Calculations in SevenNet with SevenNet-l3i5 give the elastic constant C11 of one candidate at a time. The search covers 11 crystals that contain lutetium. The target is 368.4 GPa, within 10.0 GPa. Earlier calculations give the mean nearest-neighbour distance of each candidate. The table lists them.

```
candidate	structure	mean nearest-neighbour distance (Å)
LuB6	Pm-3m	1.814
Cs3LuBr6	Fm-3m	3.134
Lu3GaO6	R3	2.091
Lu2O3	P-4m2	2.216
LuY2ScO6	R3	2.156
LuGaO3	P6_3cm	1.997
LuTeF	R-3m	2.666
LaLuYScO6	R3	2.185
LuNbSi2O8	I-4m2	1.725
Lu2YAlN4	R3m	2.301
Li2Lu	cubic Laves	3.029
```

Among crystals that contain lutetium, a larger mean nearest-neighbour distance mostly goes with a lower elastic constant C11. Earlier results show this. We use it to pick the next candidate.

First up: Lu3GaO6, with an elastic constant C11 of 279.1 GPa. Too low. We move to a smaller mean nearest-neighbour distance and pick LuNbSi2O8 (1.725 Å). The result is 377.6 GPa. The result matches 368.4 GPa within the tolerance. The search among the crystals stops here.